Among 15 crystals of space group R3, we looked for a crystal with a formation energy of -0.76 eV/atom, within 0.10 eV/atom. Each candidate was calculated separately with PBEsol in VASP 6.6.1.

The table below gives the volume per atom for each candidate, taken from calculations made earlier.

| candidate | volume per atom (Å³) |
|---|---|
| PdPt3Te5Se3 | 22.043 |
| MgTiIn2S6 | 20.327 |
| Li7BiO6 | 9.848 |
| Y3Sc2In3O12 | 12.974 |
| Li2WGeS6 | 18.808 |
| Sc2Ga3InN6 | 12.993 |
| InAgAu4 | 17.498 |
| MgCdSn2O6 | 12.135 |
| MnCo3Sn3Pb | 16.057 |
| NaNb2HO6 | 11.828 |
| Cu2SiPbO6 | 10.322 |
| WGe3Pb3O12 | 17.122 |
| YAl2GaO6 | 10.012 |
| Mg5CdO6 | 12.520 |
| VCd2BO6 | 11.201 |

The choice of the next candidate followed earlier results for crystals of space group R3, in which a larger volume per atom was mostly accompanied by a higher formation energy. The calculation for the first candidate, Li2WGeS6, gave -0.62 eV/atom. The result was above the target, and we moved to a smaller volume per atom with InAgAu4 (17.498 Å³), which gave -0.10 eV/atom. With InAgAu4, the result moved away from the target although the rule of thumb suggested otherwise, so the volume per atom was not the only factor at work. The search continued. Since the value was too high, the next candidate had a smaller volume per atom. This was MnCo3Sn3Pb, with a volume per atom of 16.057 Å³, and it gave 0.18 eV/atom. Against expectation from the rule of thumb, the value for MnCo3Sn3Pb moved away from the target, so other factors besides volume per atom played a part. The search was continued. With the result too high, we chose MgCdSn2O6, whose volume per atom of 12.135 Å³ was smaller. Its calculation gave -1.86 eV/atom. The last two results, joined by a straight line, suggested a volume per atom of about 14.250 Å³. The next run was therefore for Sc2Ga3InN6, at 12.993 Å³, and gave -0.83 eV/atom. This was the crystal we had been looking for, and the search ended there.